Task: find which of 14 crystals of three elements has a longitudinal speed of sound of 6.865 km/s, within 0.200 km/s. The longitudinal speed of sound is calculated for one candidate at a time with SevenNet-l3i5 in SevenNet 0.13.0. The mean atomic mass of each candidate is already known:

| candidate | mean atomic mass (u) |
|---|---|
| VAlFe2 (Heusler) | 47 |
| V4CN3 (Pm-3m) | 32 |
| Mg6TeS5 (P3m1) | 36 |
| LaZn2Pt3 (Cmmm) | 142 |
| Rb4MoS4 (P-43m) | 63 |
| Ti3InN2 (P6_3/mmc) | 48 |
| Sc4AlN5 (I4/mmm) | 28 |
| LuScF6 (P2/m) | 42 |
| Ta4VN5 (I4/m) | 84 |
| Ga2CdO4 (Cc) | 45 |
| Ta3AlC (Pm-3m) | 116 |
| Al5GaN6 (R3) | 24 |
| Mg14SiAs (Amm2) | 28 |
| LiMgF3 (cubic perovskite) | 18 |

Earlier results for crystals of three elements indicate that those with a higher mean atomic mass mostly have a lower longitudinal speed of sound, and the search uses this.

Starting with V4CN3, the result is 8.170 km/s. Too high. A candidate with a higher mean atomic mass is next, Ti3InN2 (48 u), which gives 6.779 km/s. This is the crystal being looked for. The search ends after two runs.